The question is which of 11 sheets that contain titanium reaches a minimum direct gap of 0.51 eV within 0.05 eV. Each candidate gets its own r2SCAN+D3(BJ) calculation in the unnamed code. Earlier calculations give the following mean nearest-neighbour distance for the candidates:

| candidate | form | mean nearest-neighbour distance (Å) |
|---|---|---|
| Zr2TiSnN4Cl4 | single layer | 2.199 |
| HfTiSe4 | single layer | 2.589 |
| TiSn3SeS7 | 2 layers | 2.500 |
| HfTiSe2S2 | 2 layers | 2.504 |
| ZrHf2TiS8 | 2 layers | 2.496 |
| Ti4BrN4Cl3 | 2 layers | 2.156 |
| Hf2TiSe4S2 | 2 layers | 2.554 |
| TiPBr | single layer | 2.495 |
| TiS3 | 2 layers | 2.242 |
| TiPt2Se3S3 | single layer | 2.447 |
| ZrTiP2Cl2 | 3 layers | 2.481 |

In earlier results for sheets that contain titanium, the mean nearest-neighbour distance and the minimum direct gap mostly move in opposite directions, with a larger mean nearest-neighbour distance usually meaning a smaller minimum direct gap. This guides my choice. For HfTiSe2S2, the first candidate, I get 0.33 eV. To bring the value up I go to a smaller mean nearest-neighbour distance: TiPt2Se3S3 at 2.447 Å gives 0.46 eV. So this is the one, found after two runs.